## Finding the biaxial strain in the (001) plane at which ScInSiGeO7 (P1) has the desired minimum direct gap

Runs with PBE0 in VASP were used to locate the biaxial strain in the (001) plane at which the minimum direct gap of ScInSiGeO7 (P1) equals 5.83 eV to within 0.01 eV. The crystal structures were relaxed with r2SCAN beforehand, and these calculations use those geometries. Only -1, -0.5, 0, +0.5 and +1 % are available as settings for the runs.

The first run is at 0 % and gives 5.89 eV. The result lies above the target, so a second point is needed to find the direction. At +1 % the value is 5.83 eV. With this result inside the tolerance, the search is complete after two runs.